Among 10 indium-doped crystals that contain tin, the search is for one with a change in volume per atom of 1.384 % within 0.090 %, using PBE calculations in GPAW, one candidate at a time.

For each candidate, the distance to the site's neighbours is already known from earlier calculations:

| candidate | crystal structure | defect | mean distance to neighbours (Å) |
|---|---|---|---|
| GeSnSe4 | I-4 | In-doped, +1.5% biaxial strain in the (001) plane, cell of 30 atoms | 2.6327 |
| Ba2ZrSnO6 | P4/mmm | In-doped, cell of 40 atoms | 2.1715 |
| BeSnAs2 | R3m | In-doped, cell of 28 atoms | 2.6334 |
| Ge2SnTeSe2 | P3m1 | In-doped, cell of 24 atoms | 2.9327 |
| Ba2TiSnO6 | Fm-3m | In-doped, cell of 40 atoms | 2.1790 |
| Cu2ZnSnS4 | I-42m | In-doped, cell of 32 atoms | 2.5154 |
| SiGe2Sn | P3m1 | In-doped, cell of 36 atoms | 2.6682 |
| Ge5Sn | P3m1 | In-doped, cell of 24 atoms | 2.6159 |
| ScSnSe2I | I-4m2 | In-doped, cell of 25 atoms | 3.0732 |
| Si7Sn | R3m | In-doped, cell of 32 atoms | 2.5438 |

For indium-doped crystals that contain tin, earlier results point to a link: a larger distance to the site's neighbours usually comes with a smaller change in volume per atom. The search uses this as a guide.

1. The search opens with In-doped Cu2ZnSnS4, which gives 2.508 %.
2. Since the result is above the target, the next candidate has a larger distance to the site's neighbours. The choice is In-doped SiGe2Sn (2.6682 Å), which gives 1.340 %.

With this result, the crystal sought has been found.